Using VASP 6.6.1 with PBEsol, we calculate the minimum direct gap of 10 films that contain nitrogen, one at a time, until one reaches 1.609 eV within 0.060 eV. From earlier calculations, the candidates have the following values of mean nearest-neighbour distance.

```
candidate,crystal structure,film,mean nearest-neighbour distance (Å)
AlGaInN3(11-20),P3m1,4.9 Å,1.8877
In2PN(11-20),P3m1,7.6 Å,2.2054
InAlN2(110),I-42d,5.0 Å,1.8887
AlN(001),rock salt,10.1 Å,2.0121
Al2GaP2N(100),Imm2,5.4 Å,2.1190
AlBPN(11-20),R3m,6.3 Å,1.6939
AlIn3N4(11-20),P3m1,6.9 Å,2.0014
Al3AsPN(010),Imm2,3.7 Å,2.0884
Sc2AlN3(001),I4/mmm,6.5 Å,2.0480
ScGaN2(11-20),P3m1,6.7 Å,1.9270
```

Earlier results for films that contain nitrogen show that those with a larger mean nearest-neighbour distance mostly have a smaller minimum direct gap, which guides our choice among them.

Starting with AlGaInN3(11-20), we obtain a minimum direct gap of 0.860 eV. The result is below the target. Next is AlBPN(11-20), with a smaller mean nearest-neighbour distance of 1.6939 Å, giving 1.610 eV. This is the crystal we were after, which completes the search.